The aim was to find the thickness of a film with (010) faces at which the electron affinity of ZnCdHg2S4 (Cm) reached 4.42 eV, within 0.03 eV. Calculations with PBE in GPAW were used to answer this. Only the settings 4.1, 6.2, 8.2 and 10.3 Å were available for the runs.

A first calculation was made at 10.3 Å. The result was 4.68 eV.

A value that was too high came from the first run, which had used the setting at the end of the range. The search therefore continued with 6.2 Å on the only side left, and this run gave 4.43 eV. This met the tolerance, and no further runs were needed. In total, two runs were made.